Which of 11 crystals that contain tellurium has a band gap of 0.354 eV, within 0.030 eV? The band gap is calculated for one candidate at a time with optB88-vdW in VASP 6.6.1. Before these calculations, the structures had been relaxed with PBEsol, which is a different method.

The table below lists the mean atomic mass of each candidate, which is already known.

<table>
<tr><th>candidate</th><th>structure</th><th>mean atomic mass (u)</th></tr>
<tr><td>GaAg2BTeSe3</td><td>P1</td><td>83</td></tr>
<tr><td>Cd6Te5Se</td><td>P3m1</td><td>116</td></tr>
<tr><td>Zn6Te5Se</td><td>P3m1</td><td>92</td></tr>
<tr><td>Cd5HgTe5S</td><td>Cm</td><td>119</td></tr>
<tr><td>TeSe</td><td>zinc blende</td><td>103</td></tr>
<tr><td>Ga2Te5</td><td>I4/m</td><td>111</td></tr>
<tr><td>Hg4Te2SeS</td><td>P1</td><td>146</td></tr>
<tr><td>GeSnTeSe</td><td>R3m</td><td>99</td></tr>
<tr><td>Ba3Sn2Te7</td><td>I4/mmm</td><td>129</td></tr>
<tr><td>Hg6Te5Se</td><td>P3m1</td><td>160</td></tr>
<tr><td>AgInTe2</td><td>C2/m</td><td>119</td></tr>
</table>

Among crystals that contain tellurium, a higher mean atomic mass mostly goes with a smaller band gap, as earlier results show. We use this to choose among the candidates.

Starting with Zn6Te5Se, we obtain 0.656 eV.

To lower the result, we choose a higher mean atomic mass. The candidate Cd6Te5Se (116 u) gives 0.355 eV.

This result is within the tolerance, so this is the crystal being sought.